**MgSiN2 (R3m): biaxial strain in the (0001) plane required for a given maximum zone-centre phonon frequency without LO shift**

Target: a maximum zone-centre phonon frequency without LO shift of 1034.06 cm⁻¹ within 3.00 cm⁻¹ for MgSiN2 (R3m). Variable: biaxial strain in the (0001) plane. Calculations: PET-OMat-S+D3(BJ), UPET. Only the settings -3, -1.5, 0, +1.5 and +3 % are available for calculation.

Starting at -1.5 %: 1058.12 cm⁻¹. The value is too high. One run does not give the direction, so a second run follows at 0 %: 1040.14 cm⁻¹. Not yet at the target, though moving toward it. Run at +1.5 %: 1024.65 cm⁻¹. The available settings do not reach 1034.06 cm⁻¹ within the tolerance. The bracketing neighbours are 0 % and +1.5 %, and the closer of the two is 0 %, with 1040.14 cm⁻¹. Joining the two results by a straight line, the target corresponds to about +0.6 %.